A crystal with a volume per atom of 15.871 Å³, within 0.300 Å³, was searched for among 12 crystals that contain lanthanum. To this end, the volume per atom was computed with SevenNet 0.13.0, using SevenNet-0, for one candidate at a time.

The candidates are listed below together with their known mean atomic mass.

```json
[
  {"candidate": "SrLa2SnO6", "structure": "P2_1/c", "mean atomic mass (u)": 58},
  {"candidate": "LaAgSO", "structure": "I-4m2", "mean atomic mass (u)": 74},
  {"candidate": "Sr2LaTaO6", "structure": "Pmm2", "mean atomic mass (u)": 59},
  {"candidate": "CaLaTi2O6", "structure": "Fm-3m", "mean atomic mass (u)": 37},
  {"candidate": "LaMnCrIr2As12", "structure": "P-1", "mean atomic mass (u)": 90},
  {"candidate": "SrLa2Hf3O9", "structure": "P-3m1", "mean atomic mass (u)": 70},
  {"candidate": "LaTaSn2O6", "structure": "C2/m", "mean atomic mass (u)": 65},
  {"candidate": "NaLaZr2O6", "structure": "Fm-3m", "mean atomic mass (u)": 44},
  {"candidate": "LaTiFe4Si4", "structure": "C2/m", "mean atomic mass (u)": 52},
  {"candidate": "LaCeCu2Sn2", "structure": "P-6m2", "mean atomic mass (u)": 107},
  {"candidate": "La2Ti3PdO10", "structure": "I-4m2", "mean atomic mass (u)": 43},
  {"candidate": "LaTaO4", "structure": "P2_1/c", "mean atomic mass (u)": 64}
]
```

Earlier results for crystals that contain lanthanum show that those with a higher mean atomic mass mostly have a larger volume per atom. This trend was used to guide the choice of candidates.

The calculation for NaLaZr2O6, chosen as the first candidate, yielded 14.456 Å³.

A crystal with a higher mean atomic mass was required, since the result was too low. For LaTiFe4Si4, with 52 u, the calculation yielded 14.450 Å³.

Contrary to expectation, the value obtained for LaTiFe4Si4 lies further from the target, showing that the mean atomic mass alone does not govern the outcome. The search was continued. A crystal with a higher mean atomic mass was required, since the result was too low. For Sr2LaTaO6, with 59 u, the calculation yielded 17.882 Å³.

Fitting a straight line to the last two results pointed to a mean atomic mass of about 55 u. Next was SrLa2SnO6, with 58 u, the nearest available. Result: 16.060 Å³.

Since this result lies within the tolerance, the search was concluded with this crystal.